# Finding a crystal with a target surface energy among films with (010) faces

Among 13 films with (010) faces, find one with a surface energy of 1.213 J/m² (tolerance 0.030 J/m²). Calculations: rigid-ion Morse in LAMMPS, one candidate per run. Here are the candidates with their mean nearest-neighbour distance, taken from earlier calculations:

```
candidate,crystal structure,film,mean nearest-neighbour distance (Å)
GeO2(010),Pbcn,10.8 Å,1.798
TiSnO4(010),Cmmm,6.7 Å,1.926
Mg2ZnO3(010),Immm,8.6 Å,2.096
SiGeSn2O8(010),Cmm2,9.6 Å,1.828
MgZn2O3(010),Imm2,4.9 Å,1.913
SnO2(010),Pbcn,8.7 Å,1.978
ZrTiO4(010),P2_12_12,12.8 Å,1.942
MgZnO2(010),Cm,5.0 Å,1.933
MgZn3O4(010),Cm,4.9 Å,1.928
BaSr4O5(010),Immm,7.8 Å,2.585
CaSc2ZrO6(010),P2_1/c,5.1 Å,2.061
TiSiO4(010),Cmmm,12.5 Å,1.799
SrFeCuO3(010),Amm2,5.9 Å,1.949
```

Earlier results for films with (010) faces show that a larger mean nearest-neighbour distance mostly goes with a lower surface energy, which guides the choice here.

I started with TiSiO4(010). Its surface energy comes out as 1.685 J/m². Since the value is too high, the next candidate is CaSc2ZrO6(010), whose mean nearest-neighbour distance is larger (2.061 Å). Result: 1.219 J/m². This hits the target: CaSc2ZrO6(010) at 1.219 J/m², after two runs in total.